This search concerned the biaxial strain in the (11-20) plane needed for SrRu2O6 (P-31m) to reach a density of 5.321 g/cm³, within 0.006 g/cm³. The density was calculated with PBEsol, using VASP 6.6.1. The calculations were restricted to the settings -0.75, 0, +0.75 and +1.5 %, and no other values were accessible.

A first run was made at 0 % and gave 5.280 g/cm³.

The value so far was too low. Since stretching a crystal usually lowers its density, the next run used -0.75 %, which gave 5.322 g/cm³.

The result lay within the tolerance of the target, so the search for 5.321 g/cm³ was complete after two runs.